The question addressed here is what pressure gives CaF2 (fluorite) a band gap of 7.464 eV, to within 0.020 eV. Each step is a calculation with PBEsol, carried out in SIESTA 5.4.2. The available settings are limited to 0, 2, 4 and 8 GPa.

Run 1 is at 2 GPa and gives 7.321 eV. This is too low, and a single run does not show which direction to take, so a second run is made at 4 GPa. It gives 7.450 eV. This is within the tolerance of the target, so the search ends here.